Which of 8 crystals of space group R-3m reaches a Young's modulus of 202.2 GPa, within 10.0 GPa? We compute candidates one by one using MACE-MPA-0 in MACE 0.3.16.

Earlier calculations give the volume per atom for each candidate, listed in the table below.

```
candidate   volume per atom (Å³)
ZnPbTe2                    29.19
Hf3Ge3N8                   11.87
Ti2MnB6                     8.15
Co2Ni3O5                    9.85
TaNbSi2                    16.46
Fe3Ru3S8                   15.75
Tl2CdSe2O6                 17.92
LiMnS2                     15.96
```

The choice follows a trend from earlier results: in crystals of space group R-3m, the volume per atom and Young's modulus mostly move in opposite directions, so a larger volume per atom points to a lower Young's modulus.

Ti2MnB6 goes first, with a Young's modulus of 506.0 GPa. That is too high, so we move to a crystal with a larger volume per atom: Tl2CdSe2O6, at 17.92 Å³. It gives 36.7 GPa. A straight line through the last two results puts the target at a volume per atom of about 14.47 Å³. Of the candidates left, Fe3Ru3S8 comes nearest (15.75 Å³) and gives 91.1 GPa. We fit a straight line to the last two results and find a volume per atom of about 11.32 Å³. Among the rest, Hf3Ge3N8 (11.87 Å³) is nearest. It gives 283.4 GPa. End of search: four runs give no match. Going by the rule and the results, the wanted crystal needs a volume per atom from 11.87 Å³ to 15.75 Å³. The remaining candidates all lie outside that window, and Hf3Ge3N8 comes closest with 283.4 GPa.